Problem: find the thickness of a film with (111) faces for which the density of states near the Fermi level of W (bcc) equals 1.80 states/eV per atom within a tolerance of 0.07 states/eV per atom. Calculations use PBEsol in GPAW. Consider only 3.6, 7.3, 10.9 and 14.6 Å, since runs at any other setting are not possible here.

Start with 7.3 Å. The result is 0.87 states/eV per atom.

The value is below the target, and a single point gives no direction. We therefore try 3.6 Å, which gives 1.76 states/eV per atom.

With 1.76 states/eV per atom at 3.6 Å, the search is complete after two runs.